Searching crystals of three elements for a chosen effective hole mass

We have 11 crystals of three elements and want one whose effective hole mass is 0.46 mₑ, plus or minus 0.07 mₑ. One candidate at a time, we calculate it with PBE+D3 in CP2K 2026.2. Before these calculations, the crystal structures had already been relaxed with r2SCAN.

The table below lists the band gap for every candidate, taken from earlier calculations.

```
candidate  structure  band gap (eV)
Cd4Te3Se       I-42m          0.576
Cd3SeS2           R3          0.883
Ga2CdSe4         I-4          1.459
LaHO2         P2_1/m          4.063
Zn3SeS2           R3          1.786
Cd2HF3         Pn-3m          2.810
InAlN2            Cm          1.258
CsRbO2          Imm2          1.802
Mg3SeS2           R3          2.978
Zn4Te3Se       I-42m          1.129
Cd4H5F3        P-43m          0.831
```

We can lean on what is known for crystals of three elements. There, those with a larger band gap have mostly shown a larger effective hole mass, and this guides the choice.

The first candidate is Mg3SeS2, which gives 0.65 mₑ. The value is above the target, so we move to Cd2HF3, with its smaller band gap of 2.810 eV. It gives 0.83 mₑ. Against what the rule of thumb suggests, Cd2HF3 takes us further from the target, which shows the band gap isn't the whole story. Since that's too high, we look for a smaller band gap. For CsRbO2 the band gap is 1.802 eV, and the result is 1.99 mₑ. The rule of thumb doesn't hold for CsRbO2: the result got further from the target, so other things matter besides the band gap. We're over the target, so the next candidate should have a smaller band gap. Cd4Te3Se has 0.576 eV, and it comes out at 0.14 mₑ. A linear estimate from the last two results points to a band gap of roughly 0.788 eV. So we take Cd4H5F3, whose band gap is 0.831 eV, and get 0.44 mₑ. So this crystal is the match, and the search ends after five runs.